Among 13 crystals that contain phosphorus, we look for one whose density is 2.703 g/cm³, to within 0.100 g/cm³. Each candidate is calculated in turn with PBE, using VASP.

Before any calculation, we have the mean atomic mass of each candidate, as listed below.

| candidate | mean atomic mass (u) |
|---|---|
| CrFeNi2P2 (P-62m) | 47.9 |
| Al2Ga2InAs4P (Cm) | 63.9 |
| B2PN (P4/mmm) | 16.7 |
| SrHfP6 (Cm) | 56.5 |
| K4CdP2 (R-3m) | 47.2 |
| Al3Ga3Sb3As2P (P31m) | 69.7 |
| Ga2In4AsP5 (Pm) | 69.0 |
| MgSi2GeP4 (I-4) | 34.6 |
| Ga5Sb4P (Imm2) | 86.7 |
| Al2GaSb2P (P3m1) | 66.4 |
| Ga2InP3 (P6_3mc) | 57.9 |
| GaB2P3 (I-4m2) | 30.7 |
| K4Ag2AsP (Amm2) | 59.8 |

Within crystals that contain phosphorus, earlier results show a higher mean atomic mass mostly paired with a higher density, and this is what guides the choice here. The search starts with Al2Ga2InAs4P. Its density is 4.401 g/cm³. Too high. Following the rule of thumb, we choose MgSi2GeP4, whose mean atomic mass of 34.6 u is lower, and find 2.741 g/cm³. With this, the crystal that matches the target of 2.703 g/cm³ has been found.